### Results of the electron affinity search over films with (11-20) faces

To find which of 9 films with (11-20) faces reaches an electron affinity of 4.14 eV (within 0.07 eV), I calculated candidates one after the other using LDA in CP2K. Before these calculations, I relaxed the structures with PBEsol.

Here is the band gap for each candidate, taken from earlier calculations:

| candidate | crystal structure | film | band gap (eV) |
|---|---|---|---|
| PbSbAsO6(11-20) | P312 | 5.1 Å | 2.66 |
| Zn3Hg2SeS4(11-20) | – | 8 Å, Se at the surface | 1.45 |
| CdHg2S3(11-20) | P3m1 | 8.3 Å | 0.95 |
| SiGe3(11-20) | P3m1 | 7.9 Å, H-capped | 1.44 |
| ZnGeN2(11-20) | R3m | 8.0 Å | 0.39 |
| In2PN(11-20) | P3m1 | 3.8 Å | 1.55 |
| YAlO3(11-20) | R-3c | 10.5 Å | 4.04 |
| InAgS2(11-20) | P3m1 | 6.1 Å | 0.75 |
| VGaC2(11-20) | R3m | 8.2 Å | 0.43 |

For films with (11-20) faces, previous results suggest that the band gap and the electron affinity mostly move in opposite directions. Candidates with a larger band gap should therefore have a smaller electron affinity, and I chose on that basis.

The first candidate was InAgS2(11-20), and its electron affinity came out as 4.87 eV. That is too high, so the next candidate needed a larger band gap: In2PN(11-20), with 1.55 eV. It gave 4.05 eV. Going by a straight line through the last two results, a band gap of about 1.46 eV should hit the target. That made Zn3Hg2SeS4(11-20), with 1.45 eV, the next choice, and it gave 4.37 eV. The search has come to an end without a match. Going by the results so far and the rule that guided the search, the crystal we want should have a band gap between 1.45 eV and 1.55 eV, but none of the untried candidates falls in that range. The closest I got was In2PN(11-20), at 4.05 eV.